# Matching a desired shear modulus within crystals of space group R3m

A crystal with a shear modulus of 29 GPa, within 1 GPa, is sought among 11 crystals of space group R3m. One candidate at a time is calculated with r2SCAN+rVV10 in the unnamed code.

The table below gives the volume per atom of each candidate. All values come from earlier calculations.

| candidate | volume per atom (Å³) |
|---|---|
| ZrTiSnPbO6 | 13.39 |
| GaInAs2 | 25.30 |
| GeTe | 27.13 |
| GePbSe2 | 27.59 |
| MoTeS | 21.45 |
| Sb2Te2S | 29.55 |
| Bi5Sb3 | 33.89 |
| AlInBiP | 28.41 |
| ZrTiSn2O6 | 13.43 |
| BP | 16.45 |
| ReTeS | 20.99 |

For crystals of space group R3m, earlier results link the volume per atom to the shear modulus. Those with a larger volume per atom mostly have a lower shear modulus. The search makes use of this trend.

The first candidate is BP, with a shear modulus of 47 GPa.

Too high a result calls for a larger volume per atom. The candidate GeTe, at 27.13 Å³, gives 29 GPa.

This value is within the tolerance. The search ends with this crystal, after two runs.